# Finding the biaxial strain in the (10-10) plane that gives TeO3 (R-3c) the wanted density

Problem: at which biaxial strain in the (10-10) plane does the density of TeO3 (R-3c) reach 6.29 g/cm³, to within 0.01 g/cm³? We answer this with LDA calculations in VASP 6.6.1. Keep in mind that calculations are available only at -1.6, -0.8, 0, +0.8 and +1.6 %, so the answer has to be one of these settings.

The first run, at -0.8 %, gives 6.50 g/cm³. So far the result is too high. Recall that stretching a crystal usually lowers its density. Following that, we try 0 % next and obtain 6.42 g/cm³.

A linear estimate from the last two points puts the target near +1.30 %. We take the closest setting, +1.6 %, and obtain 6.29 g/cm³. The target is met within the tolerance, and the search is complete.